We look for the strain along [100] under uniaxial stress that brings the density of MnCoPdPt (Pmm2) to 12.30 g/cm³, within 0.01 g/cm³, using PET-OMat-S calculations in UPET 0.3.1. The accessible settings are limited to -1.5, -1, -0.5 and 0 %.

The search starts at 0 %, which gives 12.25 g/cm³.
The result so far is too low. As stretching a crystal usually lowers its density, the search moves to -0.5 %, which yields 12.27 g/cm³.
The change was in the right direction but too small, so the next run is further on, at -1.5 %. It gives 12.33 g/cm³.
A straight line through the last two runs reaches the target at about -1.00 %. The nearest available setting is -1 %, which gives 12.30 g/cm³.
The result is close enough to 12.30 g/cm³, and the search is complete after four runs.